## Finding a crystal among crystals of space group P3m1 that has the wanted effective electron mass

Question: which of 9 crystals of space group P3m1 reaches an effective electron mass of 0.455 mₑ, to within 0.010 mₑ? Candidates are run one after another with LDA in Elk. For the structures, we relied on a prior relaxation with PBE+D3(BJ). The table below lists the band gap of each candidate, as found in earlier calculations.

```
candidate   band gap (eV)
TiPI                  0.6
ZrPI                  1.3
WMoTeS3               0.4
Li2CuBr2Cl            2.1
HfAsI                 1.1
HfSn3Se6S2            0.4
Mg2BrCl3              4.2
Ag4I3Cl               0.9
Cd2BrCl3              2.6
```

Among crystals of space group P3m1, a larger band gap has mostly gone with a smaller effective electron mass in earlier results, and the search uses that as a guide.

The search begins with Li2CuBr2Cl, at 0.345 mₑ. Since that is too low, we pick HfAsI, whose band gap is smaller at 1.1 eV. Its result is 0.457 mₑ. That fits, so the search stops with this crystal.